### A screen of crystals of space group R-3m by formation energy

The search covers 14 crystals of space group R-3m, looking for a formation energy of -1.10 eV/atom with a tolerance of 0.07 eV/atom. Each candidate is calculated separately with MACE-MPA-0 in MACE 0.3.16. Values of the mean nearest-neighbour distance, known from earlier calculations, are given for each candidate in the table below.

<table>
<tr><th>candidate</th><th>mean nearest-neighbour distance (Å)</th></tr>
<tr><td>Li5NCl2</td><td>2.19</td></tr>
<tr><td>Ti2CN</td><td>2.14</td></tr>
<tr><td>Ca2Ga2HgO6</td><td>1.93</td></tr>
<tr><td>Sn4As3</td><td>2.83</td></tr>
<tr><td>ErNbC2</td><td>2.32</td></tr>
<tr><td>KDyTe2</td><td>3.22</td></tr>
<tr><td>Pb5Te2Se3</td><td>3.16</td></tr>
<tr><td>Al2PN</td><td>2.22</td></tr>
<tr><td>HfTiO4</td><td>2.11</td></tr>
<tr><td>PtIr</td><td>2.76</td></tr>
<tr><td>Li2ScTaCo4</td><td>2.49</td></tr>
<tr><td>Ti5C2N3</td><td>2.12</td></tr>
<tr><td>Lu2BiP</td><td>2.85</td></tr>
<tr><td>Y2Sc3N5</td><td>2.32</td></tr>
</table>

The choice is guided by earlier results for crystals of space group R-3m: in these, a larger mean nearest-neighbour distance mostly comes with a higher formation energy.

Calculation starts with ErNbC2, whose formation energy comes out at -0.53 eV/atom. The next candidate, HfTiO4, has a smaller mean nearest-neighbour distance of 2.11 Å, chosen because the last result was too high. Its result is -3.29 eV/atom. Since the result falls short of the target, the next choice is Al2PN, whose mean nearest-neighbour distance of 2.22 Å is larger. It yields -0.51 eV/atom. The last two results, taken along a straight line, suggest a mean nearest-neighbour distance of roughly 2.20 Å. Among the candidates left, Li5NCl2 with 2.19 Å is the closest match and gives -1.16 eV/atom. This crystal meets the target of -1.10 eV/atom, so the search ends after four runs.